Search for Mg2ZnSnO4 (I4mm): at what pressure is the band gap equal to 1.524 eV, within 0.007 eV? Each run is a PBEsol calculation in SIESTA 5.4.2. Runs are available only at 0, 2, 4 and 6 GPa.

Run 1 at 6 GPa gives 1.659 eV. The first run used the setting at the end of the range, and its value was too high. Only settings on one side remain. The next run uses 4 GPa and gives 1.623 eV. By a straight line through the last two results, the target lies near -1.5 GPa. So the next run is at 0 GPa. It gives 1.524 eV. This is within the tolerance. The search ends.